The goal was to identify which of 13 crystals that contain sulfur has a mean nearest-neighbour distance of 2.3988 Å to within 0.0300 Å. For this purpose, the mean nearest-neighbour distance was calculated with PET-OMat-S in UPET, one candidate after another.

The known values of the mean atomic mass for the candidates are collected in the following table.

```
candidate          mean atomic mass (u)
V4SeS7 (R3m)                         42
ZrZnCu2S4 (I-42m)                    51
BaZrS3 (P6_3/mmc)                    65
CuBiS2 (P4/mmm)                      84
Pb4Se3S (P4/mmm)                    137
Cd5SeS4 (Cm)                         77
CdCu2HgS4 (P3m1)                     71
MgPb2SeS2 (Imm2)                     97
Hg4TeSe2S (Pm)                      140
Cd4TeS3 (Pm-3m)                      84
CdZnS2 (Cm)                          60
Pb4TeSe2S (Pmmm)                    143
Zn2CdHgS4 (P3m1)                     72
```

Since earlier results for crystals that contain sulfur show that a larger mean nearest-neighbour distance is mostly found where the mean atomic mass is higher, the search was directed accordingly.

The first candidate, MgPb2SeS2, gives a mean nearest-neighbour distance of 2.7794 Å.

This is above the target, so we turned to a crystal with a lower mean atomic mass, namely ZrZnCu2S4 (51 u), which gives 2.3406 Å.

A straight line through the last two results puts the target at a mean atomic mass of about 57 u. Of those left, CdZnS2 comes nearest (60 u), and it gives 2.4152 Å.

This candidate is accordingly the crystal in question, which brought the search to an end.